This part looks for a crystal among 13 crystals of four elements whose formation energy is -2.6378 eV/atom, with a tolerance of 0.1000 eV/atom. Candidates are calculated one after the other with MACE-MPA-0+D3(BJ), using MACE 0.3.16.

For each candidate, the volume per atom has been calculated before, and the values are given in the table below.

```
candidate           volume per atom (Å³)
MgAl2SnO6 (R32)                    9.650
MgIn2SiO6 (P-6m2)                 11.584
Bi2SI2O (P-4m2)                   27.136
SiGe2Pb3Cl18 (R32)                31.418
Al5InAs3P3 (P1)                   22.214
YScAl2O6 (Imm2)                    9.866
ScGaCu2O4 (P-3m1)                 12.093
Al3GaIn2N6 (Cm)                   12.131
ScAlIn2O6 (R3)                    11.451
Zr2HfSiO8 (C222)                  12.893
Bi5SbTe8Se (Cm)                   32.936
AlGa2SbAs2 (Imm2)                 24.664
Zn2Cd2Te3Se (R3m)                 30.279
```

Among crystals of four elements, a larger volume per atom has mostly been found together with a higher formation energy in earlier results, so this helped decide which candidate to try next. The first calculation is for Al5InAs3P3 and gives -0.4450 eV/atom. This is too high, so the next candidate has a smaller volume per atom: MgAl2SnO6, with 9.650 Å³. It gives -2.6259 eV/atom. This is within the tolerance of the target, so this crystal is the one that was looked for.